For Si (diamond), I determine with PET-OMAD-S calculations in UPET the share of Si replaced by C at which the volume per atom comes to 20.3 Å³ within 0.7 Å³. Only the settings 0, 25, 62.5, 87.5 and 100 % could be computed, so the answer has to be chosen from among them.

I begin at 100 %, where I find 5.6 Å³.

I began at an extreme of the setting range and obtained a value below the target. That left settings on one side only, and I continued with 62.5 %, which yielded 9.1 Å³.

Since the previous step went the right way but not far enough, the next run is at 25 %. The result is 14.6 Å³.

The change was in the right direction yet too small. I move further, to 0 %, and obtain 20.1 Å³.

The result agrees with 20.3 Å³ within the tolerance, which concluded the search. In total I made four runs.